Looking through point defects in crystals that contain tellurium for a given defect formation energy

Among 10 point defects in crystals that contain tellurium, I searched for one with a defect formation energy of 2.1 eV, to within 0.1 eV, calculating candidates one by one with WC in SIESTA. I list the maximum shift of a host atom of each candidate here, as known from earlier calculations.

```
candidate   crystal structure                                                                              defect  max. shift of a host atom (Å)
BiSb3Te3S3                  –                             S-on-Te antisite (site 1 of 3), sheet, cell of 20 atoms                          0.063
Cd6Te3Se2S               P3m1                                   Se-on-Te antisite (site 3 of 3), cell of 36 atoms                          0.140
CdTe              zinc blende                                                        Te vacancy, cell of 31 atoms                          0.654
MgCdTe2                  P3m1                                                   Mg interstitial, cell of 37 atoms                          2.869
KNaTe                    Pnma                                                        Te vacancy, cell of 23 atoms                          0.431
CdCu2SnTe4              I-42m                                                        Cu vacancy, cell of 31 atoms                          0.208
Mg2ZnCdTe4                 Cm                          Te vacancy (next to 1 Cd, 2 Mg and 1 Zn), cell of 31 atoms                          1.343
TlBiTeSe                  R3m                                                 Te-on-Se antisite, cell of 28 atoms                          0.186
Zn5TeC2                 P-62m  Zn vacancy (site 2 of 2), −2% biaxial strain in the (0001) plane, cell of 23 atoms                          0.419
Sn3TeSeS                 P3m1                                                   Se interstitial, cell of 25 atoms                          0.982
```

The choice is guided by earlier results for point defects in crystals that contain tellurium, where a larger maximum shift of a host atom has mostly come with a higher defect formation energy.

1. The first run, on the Te vacancy in KNaTe, gives 3.9 eV.
2. Too high, so I move to a smaller maximum shift of a host atom and pick the S-on-Te antisite in BiSb3Te3S3 (0.063 Å). The result is -0.2 eV.
3. Drawing a straight line through the two most recent results, the target corresponds to a maximum shift of a host atom of roughly 0.269 Å. Of the candidates left, the Cu vacancy in CdCu2SnTe4 (0.208 Å) is nearest, and its result is 0.0 eV.
4. That is too low, so I take a crystal with a larger maximum shift of a host atom: the Zn vacancy in Zn5TeC2, with 0.419 Å. It gives 2.2 eV.

So this is the one, found after four runs.